Which of 11 crystals that contain zirconium has a shear modulus of 38 GPa, within 5 GPa? To find out, the shear modulus is calculated for one candidate at a time with PBE in the unnamed plane-wave code. From earlier calculations, we know the volume per atom of each candidate. The values are collected in the table below.

<table>
<tr><th>candidate</th><th>structure</th><th>volume per atom (Å³)</th></tr>
<tr><td>ZrSO</td><td>P2_13</td><td>15.8</td></tr>
<tr><td>ZrNiF6</td><td>Fm-3m</td><td>16.5</td></tr>
<tr><td>SrCaZr2O6</td><td>Cmmm</td><td>13.8</td></tr>
<tr><td>ZrTi2N3</td><td>Immm</td><td>10.5</td></tr>
<tr><td>ZrTiS4</td><td>P2_12_12</td><td>21.1</td></tr>
<tr><td>ZrHfN2</td><td>P4/nmm</td><td>11.9</td></tr>
<tr><td>ZrSi3O8</td><td>P2/m</td><td>9.2</td></tr>
<tr><td>Zr2Sn3O10</td><td>Cmmm</td><td>12.8</td></tr>
<tr><td>SrZrGa2Ag2</td><td>Imm2</td><td>22.2</td></tr>
<tr><td>NaLaZrTiO6</td><td>P2/m</td><td>12.9</td></tr>
<tr><td>ZrVSi2</td><td>Pmmm</td><td>15.6</td></tr>
</table>

In earlier results for crystals that contain zirconium, a larger volume per atom has mostly been accompanied by a lower shear modulus. We use this trend to decide which of the candidates to examine.

1. The first candidate is Zr2Sn3O10, and its shear modulus comes out as 87 GPa.
2. Since the value lies above the target, we turn to a crystal with a larger volume per atom, namely ZrNiF6 with 16.5 Å³, and obtain 35 GPa.

Because this result meets the target of 38 GPa within the tolerance, this crystal is the one the search was after.